The task is to find which of 10 crystals that contain nitrogen has a formation energy of −1.2321 eV/atom, within 0.0300 eV/atom. The formation energy is calculated for one candidate at a time, with LDA in CP2K. For each candidate, the volume per atom is already known from previous calculations. The table collects these values.

| candidate | structure | volume per atom (Å³) |
|---|---|---|
| ScInN2 | P3m1 | 14.18 |
| Mg3ZnSi2Ge2N8 | P1 | 10.84 |
| Ge2SiN4 | P2_1/m | 11.32 |
| Sc2AlIn2N5 | R3m | 10.95 |
| Ga3InAsN3 | P3m1 | 14.63 |
| YScGa2N4 | Cm | 11.16 |
| YAlIn2N4 | P1 | 14.27 |
| Ga2PN | P-4m2 | 15.13 |
| Si5SnN8 | Pm | 11.07 |
| ScInN2 | P4/mmm | 11.69 |

For crystals that contain nitrogen, earlier results link volume per atom and formation energy. A higher value of one mostly comes with a higher value of the other. The choice of candidates follows this. Candidate 1 is YAlIn2N4, with a formation energy of −0.9485 eV/atom. This is above the target. The next crystal is ScInN2 (P4/mmm), whose volume per atom of 11.69 Å³ is smaller. It gives −1.1372 eV/atom. This result is too high. A crystal with a smaller volume per atom is therefore next. This is YScGa2N4, with a volume per atom of 11.16 Å³. It gives −1.2282 eV/atom. The target of −1.2321 eV/atom is reached within the tolerance. This crystal is the answer, found after three runs.